This search looked for the biaxial strain in the (100) plane that brought the volume per atom of Fe3C (Pnma) to 9.675 Å³, with a tolerance of 0.020 Å³, using MACE-MPA-0 in MACE. The set of settings at which runs could be made was restricted to -1.5, -0.75, 0, +0.75 and +1.5 %.

A first calculation was made at +1.5 %. The result was 9.725 Å³. The run left the value too high. As stretching a crystal usually gives it more volume, the setting was moved to 0 %, and the result was 9.534 Å³. The runs at 0 % and +1.5 % enclosed the target. A run at +0.75 %, between them, gave 9.629 Å³. No setting satisfied the tolerance. The results for the neighbouring settings +0.75 % and +1.5 % enclosed the target of 9.675 Å³, and the closer one was for +0.75 %, at 9.629 Å³. A straight line through both results crossed the target at about +1.11 %.